# Thickness of a film with (111) faces needed for a target minimum direct gap of K2PdCl6 (Fm-3m)

Task: set the thickness of a film with (111) faces so that the minimum direct gap of K2PdCl6 (Fm-3m) is 1.209 eV, within 0.010 eV. Method: PBE. Program: CP2K 2026.2. The available settings are 5.7, 11.5, 17.2 and 23 Å. No other setting can be run.

Run 1 is at 11.5 Å. It gives 1.303 eV.

Above the target. One point gives no direction. Second run at 23 Å: 1.203 eV.

The result is close enough to the target. No further run is needed.